The task is to find the biaxial strain in the (001) plane at which InAlSb2 (I-42d) has a density of 5.027 g/cm³, within 0.006 g/cm³, using PET-MAD-S 1.6+D3(BJ) in UPET. Calculations are available only at the following settings: 0, +1, +2 and +3 %.

At 0 %, the first run yields 5.067 g/cm³. The value so far is too high. Since stretching a crystal usually lowers its density, the next run uses +2 %, which gives 4.984 g/cm³. A straight line through the two latest runs gives about +1.0 %. Rounded to the nearest setting, +1 %, the run yields 5.024 g/cm³. With this value inside the tolerance, the search is complete after three runs.